Goal: a longitudinal speed of sound of 4.75 km/s for SrSe (rock salt), within 0.04 km/s, by choice of share of Sr replaced by Ca. The runs are done with PET-OMAD-S in UPET 0.3.1. The calculations can be set up for the following settings and no others: 0, 25, 75 and 100 %.

The search begins at 25 %, with a result of 4.41 km/s.
Since the value is too low and the direction is unknown, we try 100 %. This gives 4.82 km/s.
The target is bracketed by 25 % and 100 %. A run at 75 % gives 4.72 km/s.
The deviation from the target of 4.75 km/s is within the tolerance, so no further runs are needed.